Finding the biaxial strain in the (001) plane at which HfTiO4 (I-4m2) reaches a given volume per atom

For HfTiO4 (I-4m2), the biaxial strain in the (001) plane is sought at which the volume per atom comes to 12.50 Å³ within 0.01 Å³. The runs use LDA in VASP 6.6.1. Calculations are available only at the following settings: 0, +0.8, +1.6 and +2.4 %.

Starting at 0 %, the value comes out as 12.30 Å³. The result is too low, and because stretching a crystal usually gives it more volume, the next setting is +1.6 %. It yields 12.43 Å³. By a linear estimate, the target lies at about +2.46 %. The next run uses the nearest available setting, +2.4 %, and gives 12.50 Å³. The value falls inside the tolerance around the target, 12.50 Å³, and the search ends.